The question addressed here is at which biaxial strain in the (001) plane the volume per atom of GeFe2O4 (spinel) reaches 11.300 Å³, within 0.020 Å³. It is answered by CHGNet 0.3.0 calculations in the chgnet package. Calculations can be carried out only at 0, +1.2, +2.4 and +3.6 %.

The search begins at 0 %, where the value is 11.057 Å³. The current value is too low. It is known that stretching a crystal usually gives it more volume. The search therefore moves to +1.2 %, which yields 11.130 Å³. From a linear estimate based on the last two runs, the target lies at about +4.0 %. The next run is therefore made at +3.6 %, the nearest available setting, and gives 11.378 Å³. Linear estimation from the last two results places the target near +2.8 %. The closest setting available is +2.4 %, where the value is 11.254 Å³. The available settings do not include one that reaches 11.300 Å³ within the tolerance. The results for the neighbouring settings +2.4 % and +3.6 % lie on either side of it, with +2.4 % the closer at 11.254 Å³. Linear interpolation between these results gives about +2.8 %.